**Dependence of the in-plane stress of MgZnCdO3 (Cm) on the biaxial strain in the (001) plane**

For MgZnCdO3 (Cm), the biaxial strain in the (001) plane is varied until the calculated in-plane stress equals −4.60 GPa within 0.40 GPa. All runs use PBE in VASP. Calculations are available only at the settings -3, -1.5, +1.5 and +3 %.

A first calculation at +3 % gives a value of 3.80 GPa. At this stage the value was too high. It is known that more stretching needs more tensile stress. The search therefore turned to −1.5 %, and the result was −2.11 GPa.

A straight line fitted to the previous two runs crosses the target at about −3.4 %. The next calculation uses the closest available setting, −3 %, and yields −4.40 GPa. This meets the target of −4.60 GPa within the tolerance, and the search concludes after three runs.